Screening films with (110) faces that contain nitrogen for a target electron affinity

Using VASP with HSEsol, 8 films with (110) faces that contain nitrogen are screened one at a time for an electron affinity of 1.71 eV, within 0.10 eV. All geometries come from an earlier relaxation with PBEsol.

From earlier calculations, the band gap of each candidate is:

| candidate | crystal structure | film | band gap (eV) |
|---|---|---|---|
| In2AsN(110) | – | 9 Å, N at the surface | 0.18 |
| AlN(110) | rock salt | 7.2 Å | 1.91 |
| ScInN2(110) | P4/mmm | 11.4 Å | 0.87 |
| YScIn2N4(110) | – | 9 Å, Y at the surface | 0.65 |
| LaTaN2O(110) | Fmmm | 11.2 Å | 2.11 |
| Sc2Ga3N5(110) | – | 8 Å, Sc at the surface | 1.53 |
| GaN(110) | – | 8 Å, Ga at the surface | 0.19 |
| ScAlN2(110) | P4/mmm | 8.6 Å | 2.55 |

Guided by earlier results for films with (110) faces that contain nitrogen, where a larger band gap mostly came with a smaller electron affinity, the search picks candidates accordingly.

1. AlN(110) was calculated first and gives 3.42 eV.
2. Too high. Moving to a larger band gap, the next candidate is ScAlN2(110) (2.55 eV), which gives 1.77 eV.

Since this crystal fits, the search stops after two runs.